**Finding a crystal with a given Grüneisen parameter among crystals that contain selenium**

This record follows a search through 10 crystals that contain selenium for a Grüneisen parameter of 0.76, within 0.04. Each candidate is calculated in turn with r2SCAN, using VASP 6.6.1. Earlier calculations give the Debye temperature for every candidate, as shown in the following table.

| candidate | structure | elastic Debye temperature (K) |
|---|---|---|
| TiSe | WC type | 479 |
| Cu3PSe4 | P-43m | 268 |
| VSe | WC type | 497 |
| SiSe2 | I-42d | 233 |
| InCuSe2 | I-42d | 232 |
| HgSe | P3_221 | 123 |
| Mg4TeSe3 | P-43m | 244 |
| Cd2TeSe | I-42d | 171 |
| GaInCu2Se4 | I-4 | 256 |
| MgSe | zinc blende | 264 |

In earlier results for crystals that contain selenium, the Grüneisen parameter was mostly larger when the Debye temperature was higher. The next candidate is chosen with this in mind. We start with Cu3PSe4. Its Grüneisen parameter is 1.29. The result lies above the target, so the search moves to a lower Debye temperature. HgSe, at 123 K, gives 0.79. This crystal meets the target of 0.76, and the search stops after two runs.